Target: a volume per atom of 14.418 Å³ for Cu3Sn (Pmmn), within 0.070 Å³. Variable: share of Cu replaced by Ni. Method: MACE-MPA-0 in MACE. The settings at which a run can be performed are 0, 16.7, 50 and 100 %, and no intermediate values are available.

The search starts at 16.7 %, which gives 14.115 Å³. The value is too low. With a single run the direction is unknown, so a second run follows at 50 %, giving 13.541 Å³.

That step went the wrong way. The next run, at 0 %, lies on the other side and gives 14.428 Å³. The value is within the tolerance. The search ends.

The following table records each run in the sequence in which it was performed.

| share replaced (%) | volume per atom (Å³) |
|---|---|
| 16.7 | 14.115 |
| 50 | 13.541 |
| 0 | 14.428 |